Question: at which pressure does the minimum direct gap of HgTe (P3_221) reach 1.098 eV, within 0.010 eV? Answered with r2SCAN calculations in GPAW. Runs are limited to 0, 0.5, 1 and 2 GPa.

Starting at 2 GPa, the result is 0.890 eV. First run at an extreme setting: the value is too low. All remaining settings lie on one side of it. Next is 1 GPa, with a result of 0.933 eV. The last step moved toward the target but fell short, so 0.5 GPa is next. It gives 0.990 eV. A straight line through the last two runs reaches the target at about -0.45 GPa. Nearest available setting: 0 GPa, giving 1.094 eV. That is near enough to 1.098 eV, so the search ends after four runs.